This section searches 10 crystals that contain oxygen for a transverse speed of sound of 1.957 km/s, within 0.090 km/s. Calculations are done individually with SevenNet 0.13.0, using SevenNet-0.

Values of volume per atom for each candidate, from earlier calculations, are listed below.

```
candidate	structure	volume per atom (Å³)
Hf5As5O2	C2/m	17.657
SrCa4O5	C2/m	14.845
Ce2GdO3	P-3m1	15.145
Nb2VSnO8	Imm2	12.228
MgZrAl2O6	P4/mmm	9.800
ZnCd3O4	P-43m	15.769
CaMg2ZnCd2O6	Cm	14.682
GaInBi2O6	P-6m2	14.809
Ba2HfTaO6	Fm-3m	14.511
CaTa2O6	Fm-3m	13.885
```

The selection uses a trend from earlier results for crystals that contain oxygen: where the volume per atom is larger, the transverse speed of sound is mostly lower.

The search starts with CaTa2O6, which gives 3.972 km/s. Too high. Moving to a larger volume per atom, the next run is Hf5As5O2 (volume per atom 17.657 Å³), with a result of 1.575 km/s. Since the value is below the target, ZnCd3O4 is chosen next for its smaller volume per atom of 15.769 Å³. It yields 1.950 km/s. This meets the target of 1.957 km/s, so the search ends with this crystal after three runs.